This entry seeks a crystal with a formation energy of -2.1889 eV/atom, within 0.0800 eV/atom, among 9 crystals of three elements. Each candidate is calculated in turn with r2SCAN, using VASP 6.6.1. The table below lists the mean nearest-neighbour distance for each candidate, taken from earlier calculations.

| candidate | mean nearest-neighbour distance (Å) |
|---|---|
| TlPbBr3 (Pnma) | 3.0979 |
| BaSbO3 (C2/m) | 2.1962 |
| InAu3Pd (P3m1) | 2.7002 |
| ZnCd5Te6 (P31m) | 2.7600 |
| TlAgS2 (I-42d) | 2.5484 |
| HfTiO4 (C2/m) | 1.9032 |
| MgHgSe2 (P-4m2) | 2.5995 |
| Cd2PI (P3m1) | 2.6109 |
| BaAg2O2 (I4_1/amd) | 2.1776 |

In earlier results for crystals of three elements, those with a larger mean nearest-neighbour distance have mostly shown a higher formation energy. The search makes use of this.

The first candidate is TlAgS2, with a formation energy of -0.2282 eV/atom. The value lies above the target, so BaAg2O2, whose mean nearest-neighbour distance of 2.1776 Å is smaller, is calculated next, giving -1.3152 eV/atom. The result exceeds the target. The next candidate is therefore HfTiO4, whose mean nearest-neighbour distance is smaller at 1.9032 Å, and it yields -3.5873 eV/atom. The search ended without a match. On the results so far and the rule that guided the search, the wanted crystal should have a mean nearest-neighbour distance between 1.9032 Å and 2.1776 Å, but none of the untried candidates falls within that range. The closest result was that of BaAg2O2, at -1.3152 eV/atom.